This section searches 9 crystals that contain aluminium for a crystal with a mean nearest-neighbour distance of 2.0437 Å, to within 0.0200 Å. Each candidate in turn is calculated in VASP with rev-vdW-DF2. Already available for all candidates is the mean atomic mass, listed in the following table.

```
candidate           mean atomic mass (u)
AlIn3O6 (R3)                       46.74
AlBAs2 (Pmm2)                      46.91
AlCuBrN (R3m)                      46.11
AlB2P3 (Cmcm)                      23.59
Al2In2SbN3 (P3m1)                  55.92
AlB3As2N2 (Pmm2)                   29.66
AlB4PN4 (Cm)                       15.72
LuAl2InO6 (P4/mmm)                 43.97
InAlN2 (P3m1)                      42.45
```

Among crystals that contain aluminium, a higher mean atomic mass has mostly gone together with a larger mean nearest-neighbour distance in earlier results, and the search makes use of this.

For AlBAs2, the first candidate, the calculation gives 2.0698 Å. Being too high, the value points to a lower mean atomic mass. Accordingly, AlCuBrN (46.11 u) is calculated next, giving 2.0565 Å. This crystal is the one sought, and the search ends after two runs.